Among 10 crystals of the NiAs type, we want one with a lattice parameter a of 3.64 Å, accepting a deviation of up to 0.03 Å. The candidates are run one by one with PET-OMAD-S in UPET.

For each candidate we already know the mean atomic mass, as shown below.

```
candidate  mean atomic mass (u)
PtSi                        112
GeSn                         96
BaGe                        105
MoP                          63
AlAs                         51
InAu                        156
SiSn                         73
TiAs                         61
PdBi                        158
MgS                          28
```

Within crystals of the NiAs type, earlier results link a higher mean atomic mass to a larger lattice parameter a in most cases. This relation shapes the choice of candidates.

The first candidate is PtSi, and its lattice parameter a comes out as 3.70 Å. That is too high, so the next candidate should have a lower mean atomic mass. We chose BaGe, whose mean atomic mass is 105 u, and it gives 4.08 Å. Here the rule of thumb fails. BaGe moves away from the target, so more than the mean atomic mass matters. Since the value is too high, we picked AlAs, which has a lower mean atomic mass of 51 u. The result is 3.75 Å. A linear estimate from the two most recent results gives a mean atomic mass of about 33 u. The nearest remaining crystal is MgS, with 28 u, and it gives 3.62 Å. With this value inside the tolerance, the search is complete and this crystal is the answer.